This part of the report searches for the biaxial strain in the (001) plane that gives W5Mo2 (Fmmm) a density of 16.9 g/cm³, within 0.1 g/cm³, based on calculations with EAM in LAMMPS. Only the settings -3, -1.5, 0, +1.5 and +3 % were available for the runs.

I started with a run at -3 %, which gives 17.3 g/cm³. Physics gives a clear hint here: stretching a crystal usually lowers its density. With the value too high, the next setting to try was -1.5 %, and it produced 16.9 g/cm³. That is within the tolerance, so this run concluded the search.